**Progress report: searching crystals that contain strontium for a chosen band gap**

Among 8 crystals that contain strontium, we want one with a band gap of 1.90 eV, accepting a deviation of up to 0.09 eV. The candidates are run one by one with PBE in GPAW 26.7.0. We start from the formation energy of each candidate, which earlier calculations provide:

| candidate | structure | formation energy (eV/atom) |
|---|---|---|
| Sr2Pb2As3Cl3 | Cm | -1.0817 |
| SrNbCrGeO6 | F-43m | -2.1654 |
| BaSrTi2O6 | R3m | -3.0869 |
| BaSrMn2O6 | P6_3/mmc | -2.2056 |
| Sr2WMoO8 | I-4 | -2.6233 |
| SrTi2PbO6 | I-42m | -2.6887 |
| SrAuBi | P6_3/mmc | -0.7533 |
| K5SrCaP3 | I-4m2 | -0.5146 |

Earlier results for crystals that contain strontium show that those with a higher formation energy mostly have a smaller band gap. We use this to guide the choice of candidates.

1. The first candidate is BaSrMn2O6, and its band gap comes out as 0.54 eV.
2. Since the value is too low, we picked SrTi2PbO6, which has a lower formation energy of -2.6887 eV/atom. The result is 1.95 eV.

With this value inside the tolerance, the search is complete and this crystal is the answer.